Calculations with PBEsol in GPAW 26.7.0 are used to find at which biaxial strain in the (0001) plane the volume per atom of SnPbSeS (R3m) comes to 25.40 Å³, within 0.05 Å³. Runs could be performed at -2, -1, 0, +1 and +2 % and at no other settings.

The first run, at 0 %, gives 25.85 Å³. The value so far was too high. Since stretching a crystal usually gives it more volume, the next run moved to -2 %, which gave 25.38 Å³.

Since this is within the tolerance of the target value, the search was complete after two runs. Interpolating between the runs places the exact value of 25.40 Å³ at about -1.91 %.